This record follows a search through 13 crystals of space group I4/mmm for a maximum zone-centre phonon frequency without LO shift of 234.2 cm⁻¹, within 20.0 cm⁻¹. Each candidate is calculated in turn with SevenNet-l3i5, using SevenNet 0.13.0.

For each candidate, the mean nearest-neighbour distance from earlier calculations is as follows.

\begin{tabular}{lr}
\hline
candidate & mean nearest-neighbour distance (Å) \\
\hline
Ti2N2O & 1.903 \\
ZrPb2O4 & 2.187 \\
Zr2HfCN2 & 2.294 \\
BaSrAs & 3.239 \\
TaNb2C3 & 2.241 \\
LaMg2PO2 & 2.300 \\
Hf3C2N & 2.294 \\
ThNi2Ge2 & 2.555 \\
Zr3C2N & 2.337 \\
Fe2Ni & 2.513 \\
YSc2GaN4 & 2.184 \\
Sr2Ti2P2OF2 & 2.378 \\
Hf2Ag & 3.024 \\
\hline
\end{tabular}

Among crystals of space group I4/mmm, a larger mean nearest-neighbour distance has mostly gone with a lower maximum zone-centre phonon frequency without LO shift in earlier results. We use this to pick the next candidate. First we calculate Zr2HfCN2, which gives 577.2 cm⁻¹. The value is too high, which points to a larger mean nearest-neighbour distance. The next choice, BaSrAs at 3.239 Å, yields 142.9 cm⁻¹. A straight line through the two latest results meets the target at a mean nearest-neighbour distance of about 3.040 Å, so the next candidate is Hf2Ag, at 3.024 Å. It yields 147.0 cm⁻¹. Too low. Moving to a smaller mean nearest-neighbour distance, the search takes ThNi2Ge2, at 2.555 Å, which returns 229.4 cm⁻¹. So this is the crystal that was looked for, and no further candidates need to be checked.